# Selecting among crystals that contain germanium by longitudinal speed of sound

The question to be answered is which of 8 crystals that contain germanium has a longitudinal speed of sound of 7.03 km/s, within 0.05 km/s. The longitudinal speed of sound is calculated for one candidate at a time with SevenNet-0+D3(BJ) in SevenNet. Below, each candidate is listed together with its known mean atomic mass.

```
candidate,mean atomic mass (u)
Li2SiGeO5 (Cc),21.62
Cd4Si3GeN8 (P1),44.91
SiGe5N8 (F-43m),35.95
Hf2GeSnO8 (Cmm2),56.36
Ga4GeSb2Te (Fmm2),90.33
HfGeO4 (Cmmm),52.52
MgGeO3 (R32),28.99
In4Si3GeO14 (R-3m),38.19
```

For crystals that contain germanium, earlier results indicate that the longitudinal speed of sound is mostly lower where the mean atomic mass is higher. This trend is used in choosing the next candidate.

The search is begun with Ga4GeSb2Te, for which 3.31 km/s is obtained.

Since the result falls short of the target, the next candidate should have a lower mean atomic mass. In4Si3GeO14 is chosen (38.19 u), and 7.27 km/s is obtained.

Drawing a straight line through the two most recent results places the target near a mean atomic mass of 41.35 u. The candidate closest to this is Cd4Si3GeN8 (44.91 u), which yields 6.71 km/s.

On the basis of the results obtained and the rule used to guide the search, the required crystal is expected to have a mean atomic mass between 38.19 u and 44.91 u. None of the candidates not yet calculated falls within this interval. The closest value found is that of In4Si3GeO14, 7.27 km/s, and the search is therefore ended after three runs.